**Solving for the biaxial strain in the (0001) plane at which K3S2O (P3) reaches a target mean nearest-neighbour distance**

At which biaxial strain in the (0001) plane does the mean nearest-neighbour distance of K3S2O (P3) come to 2.2689 Å, within 0.0006 Å? We answer this with SevenNet-l3i5 calculations in SevenNet 0.13.0. The available settings are -1.6, -0.8, 0, +0.8 and +1.6 %. No others can be used.

The first run is at +1.6 %. It gives 2.2663 Å. An extreme setting was tried first. The value there is too low. Only one direction is left open. Setting 0 % is run next. It yields 2.2720 Å. The linear estimate from the last two runs is about +0.87 %. We run the nearest setting, +0.8 %. The result is 2.2690 Å. This is close enough. The search is complete after three runs.